The mean nearest-neighbour distance of crystals that contain zirconium and the search for a match

Which of 8 crystals that contain zirconium comes to a mean nearest-neighbour distance of 2.633 Å, within 0.020 Å, is found by calculating the candidates one after another with vdW-DF3-opt1 in Quantum ESPRESSO. We already know the mean atomic mass of all candidates. The table lists it.

| candidate | structure | mean atomic mass (u) |
|---|---|---|
| ZrNiGe2 | P4/nmm | 73.79 |
| ZrTiS6 | Pm | 41.43 |
| ZrZnN2 | P3m1 | 46.15 |
| Zr2PtS6 | P-31m | 63.32 |
| MgZrN2 | P3m1 | 35.89 |
| Zr2TeSeS2 | Pm | 75.52 |
| BaZrO3 | I4/mcm | 55.31 |
| BaZrO3 | cubic perovskite | 55.31 |

Previous results for crystals that contain zirconium point to a pattern. Those with a higher mean atomic mass tend to have a larger mean nearest-neighbour distance, and this pattern steers the search. Starting with BaZrO3 (cubic perovskite), we find a mean nearest-neighbour distance of 2.270 Å. Since the value falls short, the search moves to Zr2TeSeS2, whose mean atomic mass of 75.52 u is higher. It gives 2.627 Å. The target of 2.633 Å has now been reached closely enough, and this crystal ends the search after two runs.